**Screening mean nearest-neighbour distances of crystals of space group I4/mmm**

Search among 13 crystals of space group I4/mmm for one with a mean nearest-neighbour distance of 2.5014 Å, with a tolerance of 0.0100 Å. The mean nearest-neighbour distance of each candidate is calculated in turn, with EAM in LAMMPS 22 Jul 2025.

Already available for every candidate is the mean atomic mass, listed here.

| candidate | mean atomic mass (u) |
|---|---|
| FeCo2 | 57.9 |
| TaW2Mo2 | 148.1 |
| Cu | 63.5 |
| Cu4Ag5 | 88.2 |
| FeCo4Pt3 | 109.6 |
| AuPt2 | 195.7 |
| AgPd3 | 106.8 |
| CoPt2 | 149.7 |
| TaNi3 | 89.3 |
| Cu3Au | 96.9 |
| AlAg3 | 87.6 |
| CoCu2 | 62.0 |
| CoNi2Cu2 | 60.7 |

Guiding the choice: in earlier results for crystals of space group I4/mmm, those with a higher mean atomic mass mostly had a larger mean nearest-neighbour distance.

Starting with AgPd3, the result is 2.7780 Å. Above target, so the next pick is FeCo2, whose mean atomic mass, 57.9 u, is lower. Result: 2.5069 Å. That matches the target within tolerance, and the search ends with this crystal.